At what biaxial strain in the (001) plane does NbNO (I4_1md) get a band gap of 0.972 eV, within 0.010 eV? Calculations with AM05 in SIESTA answer that. The available runs are at -1.5, 0, +1.5 and +3 %, and computing at any other setting was not possible.

A first run at -1.5 % yields 1.064 eV.
With the first run at the end of the range already too high, the search could only move one way. Running +1.5 % gave 0.910 eV.
The last two results, joined by a straight line, hit the target at roughly +0.3 %. So next is 0 %, giving 0.978 eV.
That matches 0.972 eV within tolerance, so the search is done.

If you want to check the numbers, every run is in the table below, in the order of the steps above.

```
strain (%)  band gap (eV)
-1.5                1.064
1.5                 0.910
0                   0.978
```